Our goal is a formation energy of -1.22 eV/atom, within 0.07 eV/atom, among 13 crystals of space group C2/c. We run PBE in the unnamed code on one candidate at a time.

The table below lists the mean atomic mass of each candidate, which is already known.

```
candidate  mean atomic mass (u)
Cr2F5                      28.4
Zr2PtSnS8                  62.7
YScAlN3                    33.8
AuSbS3                     83.0
NaLiAg2O2                  46.3
AgBiO2                     87.2
ScNbO4                     33.6
Li2SnO3                    30.1
AgAsO3                     46.2
Cr2Cl5                     40.2
Cr2Br5                     71.9
Li2PdO2                    30.5
BaNaCuO2                   51.2
```

The choice is guided by what earlier results show for crystals of space group C2/c: where the mean atomic mass is higher, the formation energy is mostly higher as well.

For Cr2Cl5, the first crystal we try, the result is -0.97 eV/atom.

To bring the result down, we choose ScNbO4, whose mean atomic mass of 33.6 u is lower. Its result is -3.04 eV/atom.

A linear estimate from the last two results points to a mean atomic mass of roughly 39.4 u. The closest candidate left is YScAlN3, at 33.8 u, which gives -1.38 eV/atom.

After three runs, the search ends without a match. Going by the results so far and the rule we used to choose candidates, the crystal we want should have a mean atomic mass between 33.8 u and 40.2 u, but none of the untried candidates falls in that range. The closest result was the one for YScAlN3, at -1.38 eV/atom.